The aim is to determine the share of Te replaced by Se for which LiZnPTe4 (I-4) attains a band gap of 1.13 eV, within a tolerance of 0.06 eV. The calculations are carried out in VASP 6.6.1 with r2SCAN. Relaxation of the crystal structures had been carried out beforehand with PBEsol. Calculations are available only at the following settings: 0, 50, 75 and 100 %.

The first run, at 0 %, gives 0.62 eV.

At the extreme setting used first, the value was too low. This leaves only the settings on one side to be tried. The run at 75 % gives 1.40 eV.

The straight line defined by the last two runs meets the target at approximately 49 %. The next run is therefore made at 50 %, the nearest available setting, giving 1.14 eV.

This lies within the tolerance around the target of 1.13 eV, and the search ends after three runs.